Below, 10 crystals of space group C2/m that contain oxygen are examined one at a time until one has a density within 0.1 g/cm³ of 3.3 g/cm³. Each density is calculated with SevenNet-0+D3(BJ) in SevenNet. For all candidates the mean atomic mass is already known. It is listed here.

```
candidate	mean atomic mass (u)
Sr2TiSnO6	44
Y2Cu3BiO6	56
Sr2HfSnO6	57
ScGaO3	33
Sc2Si2O7	23
TaGaO4	52
HfNbO4	56
Sr2ZrSnO6	48
Y2InCu3O6	48
MgSiO3	20
```

Earlier results for crystals of space group C2/m that contain oxygen show that those with a higher mean atomic mass mostly have a higher density. This guides the choice of the next candidate.

The search begins with ScGaO3, and the result is 4.5 g/cm³. The value is too high, which points to a lower mean atomic mass. The next choice, MgSiO3 at 20 u, yields 3.3 g/cm³. The search therefore ends with this crystal.